### Pressure as a control on the lattice parameter c of AlGaIn2Se6 (P-6m2)

Using PBEsol in VASP 6.6.1, the pressure is varied until the lattice parameter c of AlGaIn2Se6 (P-6m2) lies within 0.0060 Å of 16.0624 Å. Only the settings 0, 0.5, 1 and 1.5 GPa were available for the runs.

With the setting at 0 GPa, the first result is 16.1359 Å. So far the result is too high, and because pressure usually shortens the lattice parameters, the search moves to 1 GPa. There the calculation gives 16.0590 Å. Here the target of 16.0624 Å is met within the tolerance, after two runs in total.